At what biaxial strain in the (001) plane does the volume per atom of SrZrTiPbO6 (F-43m) reach 13.407 Å³, within 0.030 Å³? We answer this with PET-OMat-S+D3(BJ) calculations in UPET. The settings open to us are limited to 0, +1.2, +2.4 and +3.6 %.

The run at 0 % comes out at 13.198 Å³. So far the result is too low, and stretching a crystal usually gives it more volume. That points to +2.4 %, which gives 13.653 Å³. A straight line through the last two runs reaches the target at about +1.1 %. The nearest available setting is +1.2 %, which gives 13.422 Å³. Close enough to 13.407 Å³, so the search is complete.